**Identifying a crystal with a given basal-plane lattice thermal conductivity at 300 K among crystals that contain oxygen**

Sequential PBEsol calculations in VASP 6.6.1 are used to identify, among 9 crystals that contain oxygen, a crystal with a basal-plane lattice thermal conductivity at 300 K of 9.5 W/(m K) within 2.0 W/(m K). For each candidate, the transverse speed of sound is available from earlier calculations and is given in the table below.

| candidate | structure | transverse speed of sound (km/s) |
|---|---|---|
| CdSnO3 | R-3 | 2.529 |
| MgAlInO4 | R3m | 3.717 |
| LiAlC2O6 | R-3 | 4.309 |
| LiAlO2 | P4_12_12 | 4.366 |
| Ba2ZrTiO6 | P4mm | 3.897 |
| CO2 | P4_12_12 | 6.544 |
| LaYO3 | P3m1 | 2.528 |
| CaCdC2O6 | R-3 | 2.950 |
| NaCoO2 | R-3m | 4.275 |

Earlier results for crystals that contain oxygen show that a higher transverse speed of sound mostly accompanies a higher basal-plane lattice thermal conductivity at 300 K. This trend guides the choice of candidates. For LiAlC2O6, the first candidate, the calculated basal-plane lattice thermal conductivity at 300 K is 12.4 W/(m K). The next candidate, NaCoO2, has a lower transverse speed of sound of 4.275 km/s, chosen because the last result was too high. Its result is 46.2 W/(m K). The rule of thumb fails for NaCoO2, showing that transverse speed of sound is an incomplete guide. Further candidates are evaluated. Since the result is too high, the next candidate has a lower transverse speed of sound. LaYO3, with 2.528 km/s, gives 4.9 W/(m K). From a linear fit to the last two results, the target corresponds to a transverse speed of sound near 2.723 km/s. CdSnO3, at 2.529 km/s, is calculated next: 8.2 W/(m K). This is the crystal that was sought, and the search ends.